Question: at which strain along [0001] under uniaxial stress does the minimum direct gap of Sc2InN3 (P-3m1) reach 1.994 eV, within 0.010 eV? Calculations with PBEsol in SIESTA 5.4.2 answer it. Runs are possible only at the following settings: -2, -1, 0, +1 and +2 %.

At 0 % the first run gives 2.130 eV. Since the value is too high and the direction is not yet known, the next run is at +1 %. It gives 2.064 eV. The last two runs give a linear estimate of about +2.1 %. At +2 %, the nearest available setting, the result is 1.997 eV. This matches the target of 1.994 eV within the tolerance, so the search ends after three runs.